This entry records a search for the biaxial strain in the (001) plane at which MnCoNi3Pt3 (P-4m2) has a maximum atomic spin moment of 2.973 μB, to within 0.004 μB. All runs use PBEsol in VASP. All calculations start from geometries relaxed with LDA. No settings other than -2.25, -1.5, -0.75 and 0 % could be computed in this series.

The series began at -1.5 %, with a result of 3.004 μB. As the value is too high and the direction is not yet known, a second point was calculated at 0 %. The result was 3.060 μB. A linear estimate from the last two results places the target near -2.33 %. The run at -2.25 %, the closest setting available, gave 2.975 μB. The target is reached at -2.25 %, with 2.975 μB, after three runs.